## Finding a target volume per atom among crystals of four elements

It is to be determined which of 10 crystals of four elements reaches a volume per atom of 19.9 Å³, with a tolerance of 0.6 Å³. The calculations are run one candidate at a time in UPET 0.3.1, with PET-OMAD-S. Known values of mean atomic mass for all candidates are given in the following table.

\begin{tabular}{lr}
\hline
candidate & mean atomic mass (u) \\
\hline
AuGe2SbTe5 (P3m1) & 122.44 \\
SiGeSe2S2 (C2) & 53.80 \\
Hf2SiGe3N8 (Cm) & 51.07 \\
TaWMoP3 (Cm) & 92.28 \\
Ba2Mg4BiAs3 (Cm) & 80.56 \\
AlGa3Sb2P2 (Pmm2) & 67.70 \\
Ag2AsPN4 (I-4) & 47.21 \\
MgCdGe2O6 (R3) & 37.80 \\
HfTi2CN2 (Imm2) & 52.37 \\
GaCuSeS (Cc) & 61.08 \\
\hline
\end{tabular}

Previous calculations on crystals of four elements mostly show a larger volume per atom for those with a higher mean atomic mass. The search was guided accordingly.

The first candidate is Ag2AsPN4, for which 11.8 Å³ is obtained.

The value lies below the target, and a candidate with a higher mean atomic mass is taken: Ba2Mg4BiAs3 (80.56 u), which gives 28.2 Å³.

Fitting a straight line to the last two results gives a mean atomic mass of about 63.68 u. So GaCuSeS is next, at 61.08 u. Its result is 19.8 Å³.

This crystal is therefore the one that was sought, and the search ends after three runs.